# Finding the biaxial strain in the (0001) plane at which NaLi5P2 (P3m1) reaches a target strain normal to the plane

For NaLi5P2 (P3m1), the biaxial strain in the (0001) plane is varied until the strain normal to the plane comes to -0.53 %, within 0.10 %. The calculations use PBEsol in VASP. Calculations are limited to -2, -1, +1 and +2 %.

Run 1, at -1 %: 0.53 %. The search moves to +1 %, because the value is too high and a crystal that is stretched in a plane usually gets thinner across it. At +1 % the result is -0.46 %. That meets the target of -0.53 %. Search complete.